# Finding the biaxial strain in the (0001) plane that gives ZrS2 (CdI2 type) a wanted volume per atom

Question: at what biaxial strain in the (0001) plane is the volume per atom of ZrS2 (CdI2 type) equal to 20.66 Å³, within 0.08 Å³? Method: PBE+D3(BJ) calculations with VASP. The choice is limited to -4.5, -3, -1.5 and 0 %, the only settings at which runs can be made.

Start with -1.5 %: the result is 21.26 Å³. The current value is too high. Since stretching a crystal usually gives it more volume, we choose -4.5 %, and the result is 20.16 Å³. Draw a straight line through the last two results: it hits the target near -3.1 %. The nearest setting we can use is -3 %, and it gives 20.71 Å³. This is within the tolerance, so the search stops here.

The runs described above appear below in the same order as they were made.

| strain (%) | volume per atom (Å³) |
|---|---|
| -1.5 | 21.26 |
| -4.5 | 20.16 |
| -3 | 20.71 |